## Searching crystals of space group Fm-3m for a chosen minimum direct gap

The task is to find which of 12 crystals of space group Fm-3m has a minimum direct gap of 2.7 eV, to within 0.1 eV. Calculations with HSE06@PBE in GPAW 26.7.0 give the minimum direct gap of one candidate at a time. We take the geometries from an earlier relaxation with r2SCAN.

For every candidate, the mean atomic mass is available beforehand and appears in the table below.

```
candidate,mean atomic mass (u)
Rb2TeI6,118
Rb2TeBr6,86
ZrGe2SnO6,45
K2PtBr6,84
K2AgSbI6,107
Ag2SnBr6,90
Cs2TeBr6,97
Cs2TaNbO6,64
Na2AgSbBr6,76
Ag2PtCl6,69
Rb2PtCl6,64
Cs2NaYBr6,86
```

For crystals of space group Fm-3m, earlier results link a higher mean atomic mass to a smaller minimum direct gap in most cases, and the search relies on this link.

A calculation for ZrGe2SnO6, the first candidate, yields 3.0 eV. Too high, so we pick a crystal with a higher mean atomic mass. The choice is Cs2TaNbO6, at 64 u, which gives 3.3 eV. Contrary to the rule of thumb, Cs2TaNbO6 takes the result further from the target. The mean atomic mass evidently does not decide everything, and we continue. Since the value is too high, the search moves to Ag2PtCl6, whose mean atomic mass is higher at 69 u. Its result is 2.7 eV. The search therefore ends with this crystal, after three runs.